Adjusting strain along [100] under uniaxial stress to reach a target density in ZrHfSi2O8 (I-4m2)

To find the strain along [100] under uniaxial stress that gives ZrHfSi2O8 (I-4m2) a density of 5.62 g/cm³ (within 0.01 g/cm³), we ran a series of PBE calculations in VASP 6.6.1. Only the settings -1.2, 0, +1.2 and +2.4 % can be used here, so any value in between has to be judged from these runs.

At -1.2 %, the result is 5.71 g/cm³.

At this point the result is too high. It is known that stretching a crystal usually lowers its density. Following that, the next run uses +1.2 %, and the value there is 5.62 g/cm³.

That meets the target within the tolerance, which ends the search after two runs.